# Finding a target band gap in crystals that contain boron

This search covers 9 crystals that contain boron. The target is a band gap of 1.0 eV, within 0.1 eV, and each candidate gets its own LDA run in Quantum ESPRESSO. The relaxed structures come from r2SCAN. The table lists the known mean atomic mass of every candidate.

| candidate | structure | mean atomic mass (u) |
|---|---|---|
| B3AsP2 | Cmc2_1 | 28.2 |
| InBAsN | R3m | 53.6 |
| TiNbB2 | Amm2 | 40.6 |
| Ni3B | Pnma | 46.7 |
| Mo3B2 | P4/mbm | 61.9 |
| GaBO3 | R-3c | 25.7 |
| YScBN3 | Imm2 | 31.1 |
| Al5B2N7 | R3m | 18.2 |
| Al2BSb3 | I-4m2 | 71.7 |

In crystals that contain boron, a smaller band gap mostly goes with a higher mean atomic mass, according to earlier results. This guides the search.

First candidate: Ni3B, with 0.0 eV. That falls short. A lower mean atomic mass should help, so we take YScBN3 with 31.1 u. It yields 0.8 eV. A straight line through the last two results puts the target at a mean atomic mass of about 27.2 u. Of the remaining crystals, B3AsP2 comes nearest (28.2 u). It gives 1.0 eV. This crystal is the one we were looking for.